### Following the volume per atom of NbN (WC type) as the pressure changes, up to the target value

We want the pressure at which NbN (WC type) has a volume per atom of 10.38 Å³, give or take 0.02 Å³. To find it we run PBEsol calculations with Quantum ESPRESSO. We're limited here, because the only settings available for a run are 0, 3, 6, 9 and 12 GPa.

First we try 0 GPa. That gives 10.64 Å³. The value so far is too high, and since pressure lowers the volume per atom, the next setting to try is 3 GPa, which gives 10.55 Å³. The linear estimate from the last two runs is about 8.7 GPa. We take 9 GPa, as close as we can get, which gives 10.38 Å³. That result is within the tolerance, and the search ends.

If you want the whole sequence at a glance, every run so far is in the table below, in the order it was made.

```
pressure (GPa)  volume per atom (Å³)
0                              10.64
3                              10.55
9                              10.38
```